Using GPAW with PBEsol, we looked for the pressure at which Zn2SeS (R3m) attains a lattice parameter c of 19.015 Å, accepting results within 0.020 Å. Runs are available at 0, 1, 2 and 3 GPa and at no other settings.

A first run at 0 GPa returns 19.044 Å. The value so far is too high. Since pressure usually shortens the lattice parameters, the next run moved to 2 GPa, which gave 18.882 Å. Since the target falls between the values obtained at 0 GPa and 2 GPa, the next run was placed at 1 GPa, which yields 18.961 Å. The search ends without a match. Settings 0 GPa and 1 GPa are neighbours, and their results bracket the target of 19.015 Å without either falling within the tolerance. The closest is 0 GPa, with 19.044 Å. Interpolating linearly between them puts the target at roughly 0.3 GPa.